The question here is at which share of Si replaced by Sn the band gap of Si5GeN8 (Pm) reaches 2.76 eV, within 0.20 eV. We answer it with PBE calculations in the unnamed plane-wave code. Only the settings 0, 20, 60 and 80 % were available for the runs.

At 0 %, the starting point, the result is 3.90 eV. Since the value from the first run is too high and that run already used the end of the range, every remaining candidate lies on one side. The next candidate, 20 %, gives 2.64 eV.

This is within the tolerance of the target, so the search ends here. Between the runs, the interpolated setting for exactly 2.76 eV is about 18.1 %.